## Biaxial strain in the (10-10) plane and the mean nearest-neighbour distance of AlN (wurtzite)

For AlN (wurtzite), which biaxial strain in the (10-10) plane gives a mean nearest-neighbour distance of 1.887 Å within 0.001 Å? Calculations with MEAM in LAMMPS decide. The admissible settings are -3.6, -2.4, -1.2 and 0 %, and no others.

Starting at 0 %: 1.893 Å.

It is known that stretching a crystal usually moves its atoms apart. With the value too high, the search moves to -1.2 %, which gives 1.887 Å. That meets the target of 1.887 Å within the tolerance, so no further run is needed.